### Screening crystals of space group Pmmm that contain chlorine for a chosen band gap

I go through 13 crystals of space group Pmmm that contain chlorine one by one, calculating the band gap with PBE in GPAW 26.7.0, until one is within 0.090 eV of 0.959 eV.

The volume per atom of every candidate is known from earlier calculations. I list them here.

```
candidate     volume per atom (Å³)
CsPbI2Cl                     45.56
Cs2SnPbICl5                  39.45
Rb2Sr2I3Cl3                  45.40
InHClF                       20.40
Rb2Sn2I3Cl3                  42.23
CsSnI2Cl                     43.91
Cs2SnPbI3Cl3                 44.29
Cs2Sn2Br3Cl3                 38.08
Sc2PBr2Cl                    24.79
CsGeI2Cl                     39.12
CsCdI2Cl                     39.08
Rb2Ge2I3Cl3                  36.23
NaZnHCl2                     17.62
```

Earlier results for crystals of space group Pmmm that contain chlorine show that those with a larger volume per atom mostly have a larger band gap. I use this to choose the next candidate. First candidate: Rb2Sr2I3Cl3. Its band gap comes out as 3.562 eV. Too high, so next a crystal with a smaller volume per atom: Sc2PBr2Cl, at 24.79 Å³. It gives 0.000 eV. The result is too low. Next is Rb2Ge2I3Cl3, with a volume per atom of 36.23 Å³, which is larger. It gives 0.236 eV. Since the value is too low, I pick Rb2Sn2I3Cl3, whose volume per atom is larger at 42.23 Å³. Result: 0.166 eV. Rb2Sn2I3Cl3 does not follow the guide: its result is further off. So volume per atom is not the only thing that matters, and I continue. Since the value is too low, I pick Cs2SnPbI3Cl3, whose volume per atom is larger at 44.29 Å³. Result: 1.020 eV. This is the crystal sought. Search finished after five runs.